I want to find, among 13 films that contain tellurium, one with a work function of 3.00 eV within 0.08 eV. Each candidate is calculated separately with PBE in the unnamed plane-wave code. Earlier calculations give the mean nearest-neighbour distance of each candidate, as listed below.

<table>
<tr><th>candidate</th><th>crystal structure</th><th>film</th><th>mean nearest-neighbour distance (Å)</th></tr>
<tr><td>CrNiTeSe(11-20)</td><td>–</td><td>8 Å, Se at the surface</td><td>2.51</td></tr>
<tr><td>Sb4Te3Se3(110)</td><td>C2/m</td><td>10.5 Å</td><td>2.77</td></tr>
<tr><td>LaScTe(100)</td><td>P4/nmm</td><td>11.1 Å</td><td>3.12</td></tr>
<tr><td>Zr3Te2S(10-10)</td><td>R32</td><td>3.7 Å</td><td>2.71</td></tr>
<tr><td>MnSn2Te6(001)</td><td>–</td><td>8 Å, Sn at the surface</td><td>2.79</td></tr>
<tr><td>Ge2BiSbTe5(010)</td><td>Cm</td><td>9.2 Å</td><td>2.82</td></tr>
<tr><td>Ag5Te2Se3(110)</td><td>–</td><td>10 Å, Te at the surface</td><td>2.60</td></tr>
<tr><td>K2SiPbTe4(010)</td><td>C2/m</td><td>10.5 Å</td><td>2.94</td></tr>
<tr><td>La2ScWTe2(100)</td><td>–</td><td>9 Å, W at the surface</td><td>2.85</td></tr>
<tr><td>VTeO(100)</td><td>Cmmm</td><td>12.8 Å</td><td>2.12</td></tr>
<tr><td>GeSnSb2Te5(010)</td><td>Cm</td><td>9.3 Å</td><td>2.88</td></tr>
<tr><td>InTe(001)</td><td>–</td><td>9 Å, In at the surface</td><td>3.11</td></tr>
<tr><td>Cr3Te4(001)</td><td>C2/m</td><td>12.3 Å</td><td>2.67</td></tr>
</table>

In earlier results for films that contain tellurium, the work function is mostly smaller when the mean nearest-neighbour distance is larger. This tells me which candidate to try.

For MnSn2Te6(001), my first candidate, I obtain 4.94 eV. The result is above the target. Next I try LaScTe(100), whose mean nearest-neighbour distance is larger (3.12 Å), and obtain 3.04 eV. This crystal is the answer, and I need no further candidates.